This workflow looks for the share of In replaced by Al that brings the lattice parameter b of In6As5P (Cm) to 12.6645 Å, with a tolerance of 0.0500 Å. The calculations use PBE in the unnamed plane-wave code. Calculations are possible at 0, 33.3, 66.7, 83.3 and 100 %. Settings in between these values are not covered.

A first run is made at 66.7 %. It gives 12.3530 Å.

The result lies below the target. With only one run, the direction is not yet known, so the next run is placed at 83.3 %. It gives 12.2143 Å.

A straight line through the last two runs reaches the target at about 29 %. The nearest available setting is 33.3 %, which gives 12.6990 Å.

The search is complete after three runs, because this value is within the tolerance.